Which of these 13 crystals that contain niobium has a formation energy of -1.8847 eV/atom, within 0.1000 eV/atom? To find out, we calculate the formation energy candidate by candidate, with PBEsol in GPAW. From earlier calculations, the mean nearest-neighbour distance of each candidate is already known. The values are listed below.

| candidate | structure | mean nearest-neighbour distance (Å) |
|---|---|---|
| TaNb3O8 | Cmmm | 2.0098 |
| NbSbO4 | Cmmm | 2.0233 |
| LaNbSi2O8 | I-4m2 | 1.7515 |
| Ti4Ta2NbMoC8 | Pm | 2.1708 |
| Hf4Ta5NbSi6 | P3 | 2.6315 |
| Hf3Nb3SnSb | R3 | 2.7619 |
| Ta3Nb3As4C2 | P-3m1 | 2.4528 |
| NaNbSe2 | P6_3/mmc | 2.6806 |
| Nb7Ni6 | R-3m | 2.5394 |
| NbAsP | Cm | 2.5144 |
| NbN | rock salt | 2.1855 |
| TaNbW6Si6Ge2 | Fmm2 | 2.6080 |
| NbAsO4 | P-4m2 | 2.0110 |

To choose among the candidates, we use a trend seen in earlier results for crystals that contain niobium: those with a larger mean nearest-neighbour distance mostly show a higher formation energy. The calculation for TaNbW6Si6Ge2 comes first and gives 0.0108 eV/atom. The result is above the target. We therefore choose a candidate with a smaller mean nearest-neighbour distance, namely TaNb3O8 at 2.0098 Å, and obtain -2.6318 eV/atom. The last two results give a linear estimate. The target should lie at a mean nearest-neighbour distance of about 2.1789 Å. Among those left, NbN is closest at 2.1855 Å. It yields -1.1973 eV/atom. A linear estimate gives a mean nearest-neighbour distance of about 2.1013 Å. Among the remaining candidates, Ti4Ta2NbMoC8 comes closest at 2.1708 Å. It gives -0.7220 eV/atom. This result for Ti4Ta2NbMoC8 lies further from the target, which the rule of thumb did not predict. So the mean nearest-neighbour distance is only part of the picture, and we carry on. Since the value is too high, the next candidate should have a smaller mean nearest-neighbour distance. We take NbAsO4, with 2.0110 Å, which gives -1.8339 eV/atom. That matches the target of -1.8847 eV/atom, so this is the crystal we wanted, and the search is complete after five runs.